Among 11 crystals that contain platinum, one with a Fermi velocity of 5.26 ×10⁵ m/s is sought. The tolerance is 0.20 ×10⁵ m/s. Calculations run one by one with the unnamed code and r2SCAN+SOC. These calculations start from structures relaxed with r2SCAN.

The candidates and their known mean atomic masses are listed below.

```
candidate     structure  mean atomic mass (u)
TiPt3        Cu3Au type                158.28
PtRu3              Imm2                124.57
Sc2PtIr          P4/mmm                119.30
NbPt2Mo            Pmm2                144.75
Pt2WMo             Pmm2                167.49
AlPt2Mo            Pmm2                128.27
Al2Pt      antifluorite                 83.01
InPt3        Cu3Au type                175.01
Cu2Pt            I4/mmm                107.39
TaPt2Mo            Pmm2                166.77
ScInPdPt          F-43m                115.32
```

Among crystals that contain platinum, a higher mean atomic mass mostly goes with a lower Fermi velocity. This rule comes from earlier results. It is used to pick the next candidate. Candidate one is Cu2Pt. The calculated value is 7.51 ×10⁵ m/s. The target is lower. Hence NbPt2Mo is tried, whose mean atomic mass is higher at 144.75 u. Its value is 5.26 ×10⁵ m/s. This is the crystal sought. The search stops after two runs.